At which pressure does the lattice parameter c of KAgIBr (R3m) come to 21.60 Å, within a tolerance of 0.03 Å? This is established through calculations with PBE using GPAW. Results can be obtained at 0, 0.5, 1 and 1.5 GPa, and at no other settings.

At 0 GPa, the first run produces a value of 22.11 Å. It is known that pressure usually shortens the lattice parameters. As the value at this stage is too high, the search proceeds to 1 GPa, which gives 21.75 Å.

A linear estimate based on the last two results places the target near 1.42 GPa. The run is therefore made at 1.5 GPa, the closest available setting, and yields 21.59 Å. With this result the target of 21.60 Å is met within the tolerance, and the search is complete.